This entry records a search for the pressure at which ZnNiCu2 (P4/mmm) attains a lattice parameter a of 3.5013 Å to within 0.0020 Å, using PET-OMAD-S in UPET. For this question the available runs cover 0, 1.5, 3, 4.5 and 6 GPa only.

Starting at 0 GPa, the calculation gives 3.5352 Å. So far the result is too high. It is known that pressure usually shortens the lattice parameters, so 1.5 GPa is the natural next step, and it gives 3.5242 Å.

Taking a straight line through the previous two runs, the target falls at about 4.6 GPa, and the closest setting that can be used, 4.5 GPa, produces 3.5045 Å. Since the target has not yet been reached, the search continues in the same direction to 6 GPa, where the result is 3.4954 Å. Between the neighbouring settings 4.5 GPa and 6 GPa the result passes the target of 3.5013 Å, but neither of them lands within the tolerance. The best available is 4.5 GPa, which gives 3.5045 Å, and a straight line drawn between the two results meets the target at about 5.0 GPa.